Using the unnamed code with r2SCAN, we go through 15 crystals that contain oxygen, one at a time, to find a band gap of 3.9 eV within 0.2 eV.

Earlier work has given us the mean nearest-neighbour distance for all candidates, shown in the following table.

| candidate | structure | mean nearest-neighbour distance (Å) |
|---|---|---|
| Ba3Ti2TaO9 | P-3m1 | 2.167 |
| ZrSnPb2O6 | Pmm2 | 2.105 |
| Ti2AlAuO6 | P4/mmm | 2.023 |
| BaSrTi2O6 | R3m | 2.055 |
| SiGeO4 | I4_1md | 1.783 |
| NaAlO2 | P4_12_12 | 1.889 |
| AlAgO2 | P6_3/mmc | 1.965 |
| Ta2O5 | Pbam | 1.857 |
| Ba3TiTa2O9 | P-3m1 | 2.185 |
| Lu3NbO7 | Cmcm | 2.063 |
| Sr2TiSnO6 | I4/m | 2.099 |
| TaAgO3 | cubic perovskite | 2.143 |
| SrSiO3 | cubic perovskite | 1.980 |
| CdCoO2 | P4/nmm | 2.078 |
| GdSiO | R-3m | 2.322 |

We let earlier results for crystals that contain oxygen guide the choice. In those, the ones with a larger mean nearest-neighbour distance mostly have a smaller band gap.

1. Our first calculation is for CdCoO2, and it gives a band gap of 0.0 eV.
2. We need to go up, so we try a smaller mean nearest-neighbour distance: SiGeO4 at 1.783 Å, which gives 4.0 eV.

With this result within the tolerance, we have found our crystal after two runs in total.